The shortest interatomic distance of KTaO3 (cubic perovskite) is to be brought to 1.969 Å, within 0.001 Å. The required biaxial strain in the plane normal to [111] is found by runs with LDA, done in the unnamed code. Available settings: -2, -1, -0.5 and 0 %. No other settings can be run.

A first run at 0 % gives 1.976 Å. -1 % is chosen next. The reason is that the current value is too high and stretching a crystal usually moves its atoms apart. The run at -1 % gives 1.969 Å. The target of 1.969 Å is therefore reached within the tolerance. The search stops here.